Target: a band gap of 3.28 eV, within 0.10 eV. Candidates: 9 crystals of space group P2_1/c. I calculate them one by one with PBEsol, in GPAW.

I start from the mean nearest-neighbour distances calculated earlier for each candidate.

| candidate | mean nearest-neighbour distance (Å) |
|---|---|
| RhAs2 | 2.437 |
| CsBSe3 | 2.356 |
| HfTiSi2 | 2.506 |
| BiAsO4 | 1.820 |
| HfSnO4 | 2.065 |
| ZrSnO4 | 2.066 |
| PbSe2O5 | 1.811 |
| SrMgO4 | 1.731 |
| TiSnO4 | 1.985 |

For crystals of space group P2_1/c, I know from earlier results that the band gap is mostly smaller when the mean nearest-neighbour distance is larger. I pick candidates accordingly.

1. First candidate: HfSnO4. Result: 2.59 eV.
2. Too low a result was obtained, and the next candidate, BiAsO4, was picked for its smaller mean nearest-neighbour distance of 1.820 Å. Its result is 3.25 eV.

That matches 3.28 eV, so the search ends here.